The question is which biaxial strain in the (110) plane brings the volume per atom of SrTe (rock salt) to 39.182 Å³, within 0.080 Å³. Each run uses SevenNet-0 in SevenNet. Only the settings -1.2, 0, +1.2 and +2.4 % are available for runs.

Starting at 0 % gives 38.065 Å³.
The current value is too low. As stretching a crystal usually gives it more volume, the search steps to +2.4 % and obtains 39.186 Å³.
That meets the target of 39.182 Å³ within tolerance. The search stops here, after two runs.